Which of 12 crystals of space group P-4m2 that contain oxygen has a band gap of 0.5 eV, to within 0.1 eV? To answer this, candidates are calculated one after another with PBEsol, using CP2K 2026.2.

The volume per atom of each candidate is known from earlier calculations and is listed below.

```
candidate	volume per atom (Å³)
Cs2K3LiTeO2	32.28
MgHgO2	14.81
TaAlO4	9.72
LaNbO4	12.49
NbVO4	9.84
Zn2SeO	16.47
Cd2SeO	21.31
MgZnO2	12.07
LuTaO4	10.95
Cs2K3CuTeO2	32.39
YTaO4	11.19
HfTiO4	10.18
```

Among crystals of space group P-4m2 that contain oxygen, earlier results indicate that a larger volume per atom mostly goes with a smaller band gap. The selection of candidates is guided accordingly.

The search started from TaAlO4, for which the calculated band gap is 3.1 eV. Since the value exceeds the target, the next candidate was chosen with a larger volume per atom. This is Cs2K3LiTeO2, at 32.28 Å³, and the result was 0.5 eV. This crystal is therefore the one sought, and the search is concluded after two runs.